### Looking through crystals of three elements for the target minimum direct gap

This search covers 14 crystals of three elements. The aim is a minimum direct gap of 0.84 eV, within 0.10 eV, calculated with PBE+D3(BJ) in GPAW, one crystal after another. The structures come from an earlier relaxation with LDA, a different method from the one used here. Known beforehand for all candidates, the mean atomic mass is:

| candidate | mean atomic mass (u) |
|---|---|
| BiSeI (Pnma) | 138 |
| CaSnO3 (R3m) | 41 |
| Cd4PbSe5 (Imm2) | 105 |
| RbLiO (P6_3/mmc) | 36 |
| Al2InAs3 (I-4m2) | 66 |
| Si2N2O (Cmc2_1) | 20 |
| CaSnO3 (P4mm) | 41 |
| BiSeBr (Pnma) | 123 |
| LiPSe2 (Cm) | 49 |
| Al2SbAs (P3m1) | 63 |
| ZnCdSe2 (R3m) | 84 |
| CaSnO3 (cubic perovskite) | 41 |
| Hg4PbSe5 (Imm2) | 140 |
| CaSnO3 (Amm2) | 41 |

Among crystals of three elements, a higher mean atomic mass mostly goes with a smaller minimum direct gap, according to earlier results. The search uses this to pick candidates.

1. We begin the search at Al2InAs3, which yields 1.21 eV.
2. We need a lower value and turn to ZnCdSe2, with a higher mean atomic mass of 84 u. It returns 0.83 eV.

That settles it. This crystal is the one sought, found after two runs.